# Selecting from crystals of space group R3m that contain sulfur by formation energy

The question is which of 12 crystals of space group R3m that contain sulfur reaches a formation energy of -0.7050 eV/atom, with a tolerance of 0.0200 eV/atom. Candidates are calculated individually with PBEsol+D3 in SIESTA 5.4.2. The mean atomic mass is already known for every candidate and is listed below.

| candidate | mean atomic mass (u) |
|---|---|
| Zn5Se2S3 | 58.10 |
| CdHgTeS | 118.16 |
| ZnCd3SeS3 | 72.22 |
| Cd5Se2S3 | 81.62 |
| Hg5Se2S3 | 125.71 |
| Al4Se3S | 47.11 |
| SiPbCS | 69.84 |
| In2SeS | 85.17 |
| BiSbS3 | 85.38 |
| In4Se3S | 91.03 |
| Ga4Se3S | 68.48 |
| Ga2SeS | 62.62 |

Earlier results for crystals of space group R3m that contain sulfur show that those with a higher mean atomic mass mostly have a higher formation energy. This guides the choice of the next candidate. The search starts with Al4Se3S, which gives -0.7478 eV/atom. Below target. Next is Zn5Se2S3, chosen for its higher mean atomic mass (58.10 u), with the result -0.6924 eV/atom. With this result the target of -0.7050 eV/atom is met, and the search stops after two runs.